### Control of the film height of GeSe (single layer) by the biaxial strain in its plane

Calculations with LDA in VASP 6.6.1 locate the biaxial strain in its plane at which the film height of GeSe (single layer) comes to 2.643 Å, accepting a deviation of 0.007 Å. We compute this quantity only at -3, -1.5, 0, +1.5 and +3 %.

Starting at 0 %, we obtain a value of 2.626 Å. Being too low, this result needs a second run to indicate the direction. At +1.5 %, we obtain 2.592 Å. The value departs further from the target, so the next run lies on the opposite side, at -1.5 %. It yields 2.661 Å. Neither -1.5 % nor 0 % yields a result within the tolerance, although the target of 2.643 Å lies between them. We report 0 % as the closest, with 2.626 Å, and a straight line through both results meets the target at about -0.7 %.